# Searching crystals of two elements for a given maximum zone-centre phonon frequency without LO shift

The aim is to find, among 12 crystals of two elements, a crystal whose maximum zone-centre phonon frequency without LO shift is 314.4 cm⁻¹, to within 20.0 cm⁻¹. Candidates are calculated one after the other using PBE in the unnamed code. The table below lists the bulk modulus of each candidate, taken from earlier calculations.

```
candidate   structure  bulk modulus (GPa)
Pd2Si          I4/mmm               158.9
SrHg        CsCl type                28.2
NbP            I4_1md               187.6
IrSi            P2_13               247.1
Cr7W6            R-3m               282.6
In2S3            R-3c                70.4
YRh         CsCl type               109.5
InCd3      Cu3Au type                37.5
TaN         NiAs type               337.2
Ge3P4          P6_3/m                48.8
TaRu3      Cu3Au type               277.8
SnC            P6_3mc               122.9
```

Earlier results for crystals of two elements show that those with a higher bulk modulus mostly have a higher maximum zone-centre phonon frequency without LO shift, which helps guide the choice. First up is IrSi, with a result of 339.0 cm⁻¹. To bring the value down, a crystal with a lower bulk modulus is needed. NbP, with a bulk modulus of 187.6 GPa, gives 380.7 cm⁻¹. This does not follow the rule of thumb: NbP moves away from the target. Other factors besides the bulk modulus play a part, so more candidates are tried. Since the result is above the target, a crystal with a lower bulk modulus comes next. Pd2Si, at 158.9 GPa, gives 308.6 cm⁻¹. That matches 314.4 cm⁻¹ within the tolerance, so this crystal is the one sought, found after three runs.